**Setting the strain along [110] under uniaxial stress for a target maximum zone-centre phonon frequency without LO shift in K4NiPtH4 (P4/mmm)**

The task is to find the strain along [110] under uniaxial stress at which K4NiPtH4 (P4/mmm) has a maximum zone-centre phonon frequency without LO shift of 1983 cm⁻¹, within 1 cm⁻¹. Calculations with PBEsol, run in VASP, provide the answer. The available runs cover -3, -2, -1 and 0 % and nothing in between.

The search opens at 0 %, where the result is 1990 cm⁻¹.

An extreme setting was tried first, and the result was too high. The settings on the far side of it do not exist, so the search turns to -2 %. This run gives 1983 cm⁻¹.

This result falls inside the tolerance, and the search stops here.